Maximum atomic spin moment of VMo3S8 (P-6m2) and the pressure required for a given value

Which pressure gives VMo3S8 (P-6m2) a maximum atomic spin moment of 0.928 μB, to a tolerance of 0.005 μB? Runs with r2SCAN+rVV10 in VASP 6.6.1 settle the question. All structures used here had first been relaxed with rev-vdW-DF2. Runs can be performed only at 0, 1.5, 3 and 4.5 GPa.

The initial run is made at 0 GPa and gives 0.993 μB.

At the extreme setting used first, the value was too high. This leaves only the settings on one side to be tried. The run at 1.5 GPa gives 0.960 μB.

Drawing a straight line through the two latest results gives roughly 3.0 GPa. The run is made at 3 GPa, the nearest available, and returns 0.927 μB.

The result meets the target within the tolerance, and the search stops here, after three runs.